Reaching a set mean nearest-neighbour distance in SnPb4Te5 (C2/m) by varying the biaxial strain in the (100) plane

Goal: find the biaxial strain in the (100) plane at which SnPb4Te5 (C2/m) has a mean nearest-neighbour distance of 3.2493 Å (±0.0006 Å). All runs used MACE-MPA-0 in MACE. Runs are only available at -0.5, 0, +0.5 and +1 %.

I started at 0 % and got 3.2463 Å. Since stretching a crystal usually moves its atoms apart and the value so far is too low, +1 % is the next setting to try. It gives 3.2522 Å. A straight line through the last two runs reaches the target at about +0.51 %. The nearest available setting is +0.5 %, which gives 3.2497 Å. That is within the tolerance, so the search stops here.